The aim was to identify, among 10 films with (11-20) faces, a crystal whose ionisation energy equals 4.987 eV to within 0.030 eV. Calculations at the PBE+D3 level were run with GPAW for one candidate at a time. All structures had been relaxed previously, using PBEsol.

From earlier calculations, the following values of band gap are available for the candidates.

| candidate | crystal structure | film | band gap (eV) |
|---|---|---|---|
| Cd2AsCl(11-20) | P3m1 | 6.6 Å | 1.01 |
| AlGa2SbP2(11-20) | P3m1 | 6.0 Å | 0.21 |
| ZnSiN2(11-20) | P3m1 | 9.1 Å | 1.12 |
| AlGa2SbAs2(11-20) | P3m1 | 8.3 Å | 0.85 |
| BeSiP2(11-20) | R3m | 7.2 Å | 0.55 |
| Mg2ZnCdO4(11-20) | P3m1 | 5.0 Å | 1.82 |
| SrAl2Si2(11-20) | P-3m1 | 8.4 Å | 0.44 |
| SiC(11-20) | wurtzite | 4.6 Å, H-capped | 3.65 |
| GaBSb2(11-20) | P3m1 | 4.0 Å | 0.90 |
| AlInSbAs(11-20) | R3m | 6.5 Å | 0.25 |

The selection is guided by earlier results for films with (11-20) faces, in which a larger band gap mostly went with a higher ionisation energy.

The search was started with SiC(11-20). Its ionisation energy was found to be 5.502 eV.

The value exceeds the target. Accordingly, Mg2ZnCdO4(11-20), whose band gap is smaller at 1.82 eV, was calculated next and yielded 5.642 eV.

Against expectation, the value for Mg2ZnCdO4(11-20) lies further from the target. Evidently the band gap does not determine the outcome alone. The search was continued. A result above the target was obtained, so BeSiP2(11-20) was selected, having a smaller band gap of 0.55 eV. The calculation gave 5.361 eV.

Since the last result was too high, a candidate with a smaller band gap was taken. For AlGa2SbP2(11-20) (0.21 eV), 4.973 eV was obtained.

This crystal meets the tolerance and is recorded as the result of the search, which required four runs.